Here we're looking for the strain along [001] under uniaxial stress that gives VFeSb (half-Heusler) a volume per atom of 15.835 Å³, within 0.006 Å³. The calculations are done with PBEsol in SIESTA. We can only run it at 0, +0.5, +1 and +1.5 %, so those are the settings to pick from.

The first run, at 0 %, gives 15.799 Å³.

The value so far is too low, and we know that stretching a crystal usually gives it more volume. That points us to +1 %, which gives 15.875 Å³.

If you draw a straight line through the last two points, it reaches the target near +0.47 %. So we go to +0.5 %, the closest available, and get 15.836 Å³.

So we're within the tolerance, and that ends the search.